## Search for a target surface energy among films with (110) faces

We looked for a surface energy of 2.8 J/m², within 0.1 J/m², among 12 films with (110) faces. One candidate at a time was calculated with PET-MAD-S 1.6 in UPET 0.3.1. The following table reports, for each candidate, the mean nearest-neighbour distance obtained in earlier calculations.

| candidate | crystal structure | film | mean nearest-neighbour distance (Å) |
|---|---|---|---|
| YScAs2(110) | P4/mmm | 11.2 Å | 2.77 |
| HfTiSi2(110) | P2_1/m | 9.0 Å | 2.50 |
| AlGaAu(110) | half-Heusler | 4.3 Å | 2.61 |
| Cu2AgPt(110) | Pmm2 | 8.8 Å | 2.59 |
| LiBi(110) | P4/mmm | 21.3 Å | 3.13 |
| Na2Se3(110) | Cmc2_1 | 5.8 Å | 2.60 |
| TiPtSi(110) | half-Heusler | 8.3 Å | 2.47 |
| TiO2(110) | rutile | 9.7 Å | 1.89 |
| Sn(110) | I4_1/amd | 10.5 Å | 3.00 |
| ZnAgPt2(110) | P4/mmm | 8.1 Å | 2.64 |
| AlSb(110) | zinc blende | 6.5 Å | 2.65 |
| HfN(110) | rock salt | 9.6 Å | 2.21 |

In earlier results for films with (110) faces, crystals whose mean nearest-neighbour distance is larger mostly have a lower surface energy. We rely on this trend when selecting candidates. For the first candidate, Sn(110), the surface energy came out as 0.5 J/m². Since the value was below the target, we chose a crystal with a smaller mean nearest-neighbour distance. The choice was HfN(110), at 2.21 Å, which gave 2.8 J/m². It is therefore the crystal that was looked for. The search required two runs.